The question here is at which biaxial strain in the (001) plane the strain normal to the plane of FeCoO2 (P4/mmm) reaches -1.384 %, within 0.200 %. Calculations with PBEsol in VASP are used to answer it. Within this work, runs are possible at -1.5, -0.75, +0.75 and +1.5 % and at no other settings.

With -1.5 % as the first setting, the result is 1.733 %.

It is known that a crystal that is stretched in a plane usually gets thinner across it. With the present value too high, the next run therefore uses -0.75 %, which yields 0.829 %.

A straight line through the last two runs reaches the target at about +1.09 %. The nearest available setting is +0.75 %, and it gives -0.755 %.

According to a linear estimate from the last two runs, the target lies near +1.35 %. The closest available setting, +1.5 %, gives -1.469 %.

The run at +1.5 %, with -1.469 %, meets the target of -1.384 %. In all, four runs were needed.